The goal is a crystal with a mean nearest-neighbour distance of 2.3476 Å, within 0.0100 Å, from among 10 crystals of space group R3m. Each candidate is computed separately using PET-OMat-S in UPET. Known values of mean atomic mass for the candidates are listed below.

\begin{tabular}{lr}
\hline
candidate & mean atomic mass (u) \\
\hline
ScAuSeS & 88 \\
Al6GaSb2As5 & 61 \\
NiAgAsCl & 69 \\
In5As4N & 89 \\
Al4InAs2P3 & 47 \\
Zn4SnS5 & 54 \\
VSiC2 & 26 \\
BaHfPCl & 96 \\
Y3Sc3InN7 & 44 \\
Sn4Se7S & 88 \\
\hline
\end{tabular}

The choice is guided by earlier results for crystals of space group R3m. In these, a higher mean atomic mass mostly accompanies a larger mean nearest-neighbour distance.

The calculation for VSiC2, the first candidate, yields 1.9132 Å. To raise the value, a candidate with a higher mean atomic mass is taken: Al6GaSb2As5, at 61 u. The result is 2.5095 Å. A straight line through the last two results puts the target at a mean atomic mass of about 51 u. Of the remaining candidates, Zn4SnS5 is nearest, with 54 u. It gives 2.4003 Å. The last two results, taken on a straight line, point to a mean atomic mass near 51 u. The next candidate is therefore Al4InAs2P3, at 47 u, which gives 2.4168 Å. Al4InAs2P3 does not follow the expected trend, since its result lies further from the target. The mean atomic mass is not the only influence. The search is continued. To bring the value down, a candidate with a lower mean atomic mass is taken: Y3Sc3InN7, at 44 u. The result is 2.3414 Å. This crystal is the one sought, and the search ends.